mBEEF calculations in VASP 6.6.1 are used to find the pressure that gives PtMo3 (Pm-3n) a lattice parameter a of 4.8485 Å. A result within 0.0050 Å counts as a match. Only 0, 5, 10 and 20 GPa can be used as settings.

The first calculation is done at 10 GPa. It gives 4.8923 Å.
The last result was too high. The choice of the next setting follows from the fact that pressure usually shortens the lattice parameters. That setting is 20 GPa. It yields 4.8466 Å.
The search ends here, after two runs. The result is within the tolerance.
Interpolation between the runs puts an exact value of 4.8485 Å at about 19.58 GPa.